**A search through crystals that contain indium for a wanted value of shear modulus**

The task is to find, among 11 crystals that contain indium, one whose shear modulus is 19 GPa to within 2 GPa. Each candidate is calculated in turn with MACE-MPA-0+D3(BJ) in MACE. Before the search, we gather the formation energy of each candidate from earlier calculations into a table.

```
candidate      structure  formation energy (eV/atom)
YAl2Ga2InN6           P1                      -0.997
Ga7InSe8            P3m1                      -0.580
Al3Ga2InAs2P4         P1                      -0.410
AlInBAs2P         C222_1                      -0.027
Ga2In2SbAs3           Pm                      -0.186
InSe               P-6m2                      -0.505
GaInO3               R3c                      -1.922
Lu2InSbO6             R3                      -2.704
In3Sb3Te4SeS4         Cm                      -0.349
Sc5InN6             C2/m                      -1.748
In4TeSe2S             Pm                      -0.452
```

Earlier calculations on crystals that contain indium show that the shear modulus mostly decreases as the formation energy increases. This rule, which we apply only to crystals that contain indium, guides the choice.

Our first choice is In3Sb3Te4SeS4, which gives 12 GPa. Too low. We therefore choose In4TeSe2S, whose formation energy is lower (-0.452 eV/atom), and find 13 GPa. Since the value is too low, we look for a lower formation energy. Ga7InSe8, at -0.580 eV/atom, gives 20 GPa. That matches the target of 19 GPa, and the search is complete.